Share of Al replaced by In and the volume per atom of Al (fcc)

We search for the share of Al replaced by In that brings the volume per atom of Al (fcc) to 27.79 Å³ within 0.60 Å³, using SevenNet-0 in SevenNet 0.13.0. The available runs cover 0, 25, 75 and 100 % and no settings in between.

A first calculation at 25 % returns 19.44 Å³.

Too low. Since one point does not fix the direction, a second run at 0 % follows and yields 16.46 Å³.

From the last two runs, a linear estimate gives about 95 %. The closest setting is 100 %, and it gives 27.66 Å³.

The target is met at 100 %, where the value is 27.66 Å³. The search uses three runs.